**Screening crystals with the wurtzite structure by band gap**

The task was to find, among 14 crystals with the wurtzite structure, one whose band gap was 1.153 eV within 0.200 eV. Candidates were calculated one at a time with revPBE in FLEUR. All structures had first been relaxed with PBEsol. Below is the mean atomic mass of each candidate, which was known before the search.

```
candidate,mean atomic mass (u)
AlAs,50.95
AlP,28.98
GaN,41.87
MgO,20.15
AlN,20.49
InAs,94.87
CdTe,120.00
CdO,64.20
WN,98.92
HfN,96.25
SiGe,50.36
InN,64.41
AlSb,74.37
BN,12.41
```

For crystals with the wurtzite structure, a higher mean atomic mass had mostly come with a smaller band gap in earlier results, so the search followed that trend. The first candidate was HfN, with a band gap of 0.000 eV. The result was below the target, so AlSb came next, at a lower mean atomic mass of 74.37 u. It gave 1.080 eV. This was the crystal the search had been looking for, found after two runs.